This section searches 10 arsenic-doped crystals for a change in volume per atom of 0.81 %, with a tolerance of 0.20 %. We compute the change in volume per atom of one candidate after another with PBE in VASP 6.6.1. For each candidate, the distance to the site's neighbours is already known from previous calculations. The table collects these values.

| candidate | crystal structure | defect | mean distance to neighbours (Å) |
|---|---|---|---|
| Co4Si3Ge | R3 | As-doped, cell of 32 atoms | 2.5901 |
| Al5GaN6 | P31m | As-doped, cell of 36 atoms | 2.2698 |
| CdHgTeS | Pmm2 | As-doped, cell of 32 atoms | 2.6153 |
| TiSiC2 | P3m1 | As-doped, cell of 36 atoms | 2.4137 |
| PbSe | rock salt | As-doped, cell of 32 atoms | 3.0377 |
| Si4GeC3 | P-43m | As-doped, cell of 32 atoms | 2.2558 |
| GaPO4 | I-4 | As-doped, cell of 30 atoms | 1.7153 |
| Si7Ge3 | R3m | As-doped, cell of 30 atoms | 2.4495 |
| InAg6Sn | P4/mmm | As-doped, cell of 32 atoms | 2.9800 |
| Cd4SeS3 | Amm2 | As-doped, cell of 32 atoms | 2.6237 |

The choice of the next candidate follows a trend seen in earlier results for arsenic-doped crystals: a larger distance to the site's neighbours mostly comes with a smaller change in volume per atom.

A first calculation, for As-doped CdHgTeS, returns −1.56 %.

This result is too low, so we turn to a crystal with a smaller distance to the site's neighbours: As-doped Al5GaN6, whose distance to the site's neighbours is 2.2698 Å. It gives 4.77 %.

From a linear estimate through the last two points, the target requires a distance to the site's neighbours near 2.4859 Å. The nearest remaining candidate is As-doped Si7Ge3, at 2.4495 Å, which gives −0.09 %.

A linear estimate from the last two results places the target near a distance to the site's neighbours of 2.4162 Å. We take As-doped TiSiC2, the closest of those left at 2.4137 Å, and obtain 3.24 %.

This search does not reach its target of 0.81 %. After four runs, the results and the guiding rule confine the distance to the site's neighbours of the wanted crystal to values between 2.4137 Å and 2.4495 Å, a range that no untried candidate occupies. The value nearest to it is −0.09 %, obtained for As-doped Si7Ge3.